I searched for the biaxial strain in the (0001) plane at which the volume per atom of Zn3CdHgS5 (R3m) is 21.931 Å³, give or take 0.040 Å³, using Stillinger-Weber in LAMMPS. For the setting itself, the options are limited to -1.6, -0.8, 0, +0.8 and +1.6 %.

At 0 %, the first result was 21.742 Å³. With the current value too low, and given that stretching a crystal usually gives it more volume, the sensible next step was +0.8 %. It produced 21.933 Å³. With that, the target of 21.931 Å³ is met within the tolerance, and the search is done.